The 12 candidates are crystals of space group Pmm2, and the aim is a Debye temperature of 391 K within 10 K. Calculations use PET-OMat-S in UPET 0.3.1, one candidate per run.

Known volume per atom of the candidates, from previous calculations:

| candidate | volume per atom (Å³) |
|---|---|
| ZnCdSeS | 24.8 |
| Nb3AlNiMo3 | 16.0 |
| Si2SnC | 17.9 |
| MnCoNi4Pt2 | 12.4 |
| AlIn5As6 | 28.5 |
| Hf3Nb5N8 | 11.2 |
| AlGaInAs3 | 25.6 |
| Ti3Al3Ru2 | 15.1 |
| Co2Ni3PdRu2 | 12.3 |
| TiNb3N4 | 10.6 |
| Fe3Co5 | 10.0 |
| ZnPbSbP | 29.2 |

The choice was guided by earlier results for crystals of space group Pmm2: where the volume per atom is larger, the Debye temperature is mostly lower.

TiNb3N4 is calculated first. Its Debye temperature comes out as 685 K.

Above target, so the next candidate has a larger volume per atom: AlGaInAs3 at 25.6 Å³, giving 294 K.

Below target, so the next candidate has a smaller volume per atom: Si2SnC at 17.9 Å³, giving 324 K.

The value lies below the target. A smaller volume per atom is therefore sought, and Ti3Al3Ru2, at 15.1 Å³, gives 406 K.

From a straight line through the two latest results, a volume per atom of about 15.6 Å³ is expected to meet the target. Nb3AlNiMo3, with 16.0 Å³, is nearest among the remaining ones. Result: 397 K.

With this, a crystal matching the target of 391 K is identified. The search ends here.